At which biaxial strain in the (0001) plane does the in-plane stress of CdSiAs2 (R3m) come to 1.157 GPa, within 0.200 GPa? This is answered with calculations in GPAW, using PBEsol. Calculations are available only at -2.4, -1.2, +1.2 and +2.4 %.

At −1.2 %, the first run gives −1.161 GPa. At this point the value is too low. The relevant fact is that more stretching needs more tensile stress. This points to +1.2 % as the next setting. The run gives 1.258 GPa. That meets the target of 1.157 GPa. No further runs are needed.